Here 9 crystals of space group P4/mmm that contain tungsten are searched for a Fermi velocity of 6.009 ×10⁵ m/s, within 0.090 ×10⁵ m/s. PBE runs in SIESTA take them one after another.

Earlier calculations give the mean nearest-neighbour distance of each candidate:

```
candidate  mean nearest-neighbour distance (Å)
RuW                                       2.76
IrW                                       2.78
PtW                                       2.75
CuW                                       2.65
CoRu2W                                    2.67
TiRu2W                                    2.66
NiW                                       2.67
WMo3                                      2.75
CoNiW2                                    2.61
```

Earlier results for crystals of space group P4/mmm that contain tungsten show that a larger mean nearest-neighbour distance mostly goes with a higher Fermi velocity. This guides the choice. First up: IrW. Result: 7.772 ×10⁵ m/s. To bring the value down, the next candidate has a smaller mean nearest-neighbour distance: CoRu2W (2.67 Å). It returns 3.822 ×10⁵ m/s. The last result is below the target, so the search moves to a larger mean nearest-neighbour distance. RuW, with 2.76 Å, gives 5.963 ×10⁵ m/s. The search ends here, after three runs. This crystal is the one sought.